## The search for a specified electron affinity among single layers

The task is to find, among 16 single layers, a crystal whose electron affinity is 2.6 eV, with a tolerance of 0.1 eV. Each candidate is calculated in turn using PBE0@PBE in GPAW 26.7.0. The calculations use structures that had previously been relaxed with PBE+D3(BJ). For each candidate, the band gap is already known from previous calculations. These values are collected below.

```
candidate   band gap (eV)
As2Se3               1.89
Zr2HfSe6             1.91
BiSbTe2S             1.77
Mg2H2O3              4.94
AlGaCl6              6.11
WMoS4                3.02
As2Te3               1.68
TeI                  2.21
NaGeI3               4.37
Bi2Se3               2.07
SbAsTe2S             1.74
In8Te2Se5S           2.93
GeSnS4               2.46
AuBr                 3.63
MgCdCl4              6.50
GaSBr                3.01
```

Earlier results for single layers show that those with a larger band gap mostly have a smaller electron affinity. This guides the choice of the next candidate.

For the first candidate, Mg2H2O3, the electron affinity comes out at 0.6 eV. The result is below the target. We therefore move to a smaller band gap and take Zr2HfSe6 (1.91 eV), which gives 4.4 eV. The last two results, taken on a straight line, point to a band gap of about 3.35 eV. We therefore take AuBr, whose band gap of 3.63 eV is nearest, and obtain 2.7 eV. This crystal is therefore the one we were looking for, and no further candidates need checking.